I search 13 crystals with the zinc-blende structure for a band gap of 4.5 eV, within 0.1 eV. Each candidate gets its own PBE+D4 calculation in VASP. We already have the volume per atom for every candidate from earlier calculations. They are:

```
candidate	volume per atom (Å³)
GaP	20.05
MgO	12.02
InAs	28.53
BeSe	16.86
BN	5.86
CuI	26.64
InSb	35.01
BeS	14.06
ZnSe	22.76
InP	25.55
GdO	19.23
GaN	11.40
GaAs	22.73
```

I let earlier results for crystals with the zinc-blende structure guide the choice. In those, the band gap is mostly smaller where the volume per atom is larger.

1. I start with GdO, which gives 0.0 eV.
2. Too low, so I move to a smaller volume per atom. GaN has 11.40 Å³ and comes out at 1.8 eV.
3. The result falls short, so a crystal with a smaller volume per atom comes next. For BN (5.86 Å³) I get 4.5 eV.

That is within the tolerance, so this is the crystal the search was for.